We search for the pressure that brings the volume per atom of AlNi (CsCl type) to 10.6 Å³ ± 0.1 Å³. All runs use EAM in LAMMPS 22 Jul 2025. Runs are possible only at 0, 4, 8 and 12 GPa.

The search begins at 0 GPa, which gives 11.4 Å³. The value so far is too high. Since pressure lowers the volume per atom, the next setting is 8 GPa. It gives 10.9 Å³.

From a straight line through the last two points, the target lies at about 12.8 GPa. The run at 12 GPa gives 10.6 Å³. The value 10.6 Å³ at 12 GPa meets the target of 10.6 Å³. This took three runs.

The table below lists all runs in the order they were made.

<table>
<tr><th>pressure (GPa)</th><th>volume per atom (Å³)</th></tr>
<tr><td>0</td><td>11.4</td></tr>
<tr><td>8</td><td>10.9</td></tr>
<tr><td>12</td><td>10.6</td></tr>
</table>